# Searching among crystals that contain gallium for a crystal with a target minimum direct gap

The task is to find, among 9 crystals that contain gallium, one with a minimum direct gap of 1.392 eV ± 0.070 eV. Candidates are calculated one after another with PBEsol+D3 in SIESTA.

The table below summarises the mean nearest-neighbour distance for each candidate, taken from earlier calculations.

```json
[
  {"candidate": "GaAlP2", "structure": "Cm", "mean nearest-neighbour distance (Å)": 2.36},
  {"candidate": "GaAl3N4", "structure": "P-43m", "mean nearest-neighbour distance (Å)": 1.90},
  {"candidate": "AlGaIn2As4", "structure": "Pm", "mean nearest-neighbour distance (Å)": 2.50},
  {"candidate": "GaAgTeSe", "structure": "I2_12_12_1", "mean nearest-neighbour distance (Å)": 2.53},
  {"candidate": "Ga3AsP2", "structure": "I-4m2", "mean nearest-neighbour distance (Å)": 2.38},
  {"candidate": "AlGaCu2O4", "structure": "P-3m1", "mean nearest-neighbour distance (Å)": 1.87},
  {"candidate": "Ga2TeSe", "structure": "R3m", "mean nearest-neighbour distance (Å)": 2.50},
  {"candidate": "GaIn2P3", "structure": "I-4m2", "mean nearest-neighbour distance (Å)": 2.46},
  {"candidate": "Ga3As2P", "structure": "I-4m2", "mean nearest-neighbour distance (Å)": 2.41}
]
```

For crystals that contain gallium, earlier results suggest that the mean nearest-neighbour distance and the minimum direct gap mostly move in opposite directions. Candidates with a larger mean nearest-neighbour distance are therefore expected to have a smaller minimum direct gap.

1. The first run is for AlGaIn2As4 and gives 0.217 eV.
2. The value is too low, so the search turns to a smaller mean nearest-neighbour distance: GaAlP2, at 2.36 Å, gives 1.627 eV.
3. Assuming a linear relation through the last two results, the target corresponds to a mean nearest-neighbour distance of about 2.38 Å. The remaining candidate closest to this is Ga3AsP2, with a mean nearest-neighbour distance of 2.38 Å, and it yields 1.387 eV.

With this the search is complete. This crystal meets the target of 1.392 eV within the tolerance.